Which biaxial strain in the (001) plane gives HfSi2GeSn2N8 (Pm) the wanted density

Using PET-OMAD-S in UPET, I searched for the biaxial strain in the (001) plane at which HfSi2GeSn2N8 (Pm) has a density of 5.676 g/cm³, to within 0.010 g/cm³. The available runs cover -1.6, -0.8, 0, +0.8 and +1.6 % and nothing in between.

Starting at -1.6 %, I obtain 5.848 g/cm³.

With the value too high, I used what is known from physics: stretching a crystal usually lowers its density. That pointed me to -0.8 %, and the run gave 5.785 g/cm³.

By a linear estimate from the last two runs, the target lies near +0.58 %. I run the closest available setting, +0.8 %, and get 5.670 g/cm³.

That is within the tolerance, so I ended the search here after three runs.